**Screening crystals of three elements for a target effective hole mass**

The question is which of 9 crystals of three elements reaches an effective hole mass of 0.57 mₑ, within 0.01 mₑ. We answer it by calculating one candidate after the other with revPBE in VASP. Earlier calculations give the following values of minimum direct gap for the candidates.

| candidate | minimum direct gap (eV) |
|---|---|
| Li4BrCl3 (Cmmm) | 5.4 |
| Sc2AlN3 (I4/mmm) | 0.5 |
| Zn5SnS6 (P3m1) | 1.0 |
| InBN2 (P3m1) | 0.7 |
| Zn5PbS6 (P3m1) | 1.4 |
| Si3SnC4 (Amm2) | 1.3 |
| Al2SbAs (P-4m2) | 0.7 |
| Zn5HgS6 (P3m1) | 0.9 |
| MgCd3Se4 (Amm2) | 0.9 |

Among crystals of three elements, a larger minimum direct gap has mostly gone together with a larger effective hole mass in earlier results, and this guides our choice.

We begin with Zn5HgS6, for which the calculation gives 0.53 mₑ.

We fall short of the target, so the next candidate is Si3SnC4, with a larger minimum direct gap of 1.3 eV. Its result is 0.45 mₑ.

Here the rule of thumb fails: the result for Si3SnC4 moved away from the target. The minimum direct gap alone does not fix the outcome, and we keep searching. We fall short of the target, so the next candidate is Zn5PbS6, with a larger minimum direct gap of 1.4 eV. Its result is 0.57 mₑ.

That is close enough to the target of 0.57 mₑ, so this crystal is our answer.